This search fixes the pressure for which CaTiO3 (cubic perovskite) reaches a mean nearest-neighbour distance of 2.0636 Å, give or take 0.0010 Å. Calculations: PBEsol, GPAW 26.7.0. The only settings we can calculate are 0, 1.5, 3 and 6 GPa.

Starting point 0 GPa. Result: 2.0837 Å. The current value is too high. Because pressure usually brings the atoms closer together, the search continues with 3 GPa and gets 2.0732 Å. A straight line through the last two runs reaches the target at about 5.7 GPa. The nearest available setting is 6 GPa, and it gives 2.0633 Å. That is within the tolerance. The search takes three runs in total.